Task: find the pressure at which the lattice parameter a of AlS (P6_3/mmc) reaches 3.62 Å, within 0.01 Å. Calculations with rVV10 in Quantum ESPRESSO answer this. The available settings are 0, 1.5, 3 and 6 GPa, and nothing in between can be run.

At 6 GPa, the first result is 3.52 Å. The value so far is too low. Since pressure usually shortens the lattice parameters, the next setting is 3 GPa. It gives 3.57 Å. By a linear estimate, the target lies near 0.0 GPa. The next run uses the nearest setting, 0 GPa, and returns 3.62 Å. Close enough to 3.62 Å. The search stops after three runs.